ZnS (P3m1): the strain along [0001] under uniaxial stress required for a prescribed minimum direct gap

For ZnS (P3m1), we searched for the strain along [0001] under uniaxial stress yielding a minimum direct gap of 2.664 eV within 0.007 eV, with each run calculated at the RPBE level in SIESTA. The crystal structures used in these calculations had previously been relaxed at the PBEsol level. Runs can be carried out only at -3.6, -2.4, -1.2 and 0 %, with no intermediate settings.

A first calculation at 0 % gives a value of 2.732 eV. With the first run placed at one end of the range of settings and its result too high, all remaining candidates lie on a single side. Among them, -2.4 % comes next, and it gives 2.680 eV. From a straight line through the last two points, the target should lie at roughly -3.1 %. The run at -3.6 %, the nearest setting available, yields 2.644 eV. No available setting reproduces 2.664 eV within the tolerance. The results for the neighbouring settings -3.6 % and -2.4 % enclose the target, and the one for -2.4 %, 2.680 eV, comes closest. Interpolating linearly between them places the target at about -2.9 %.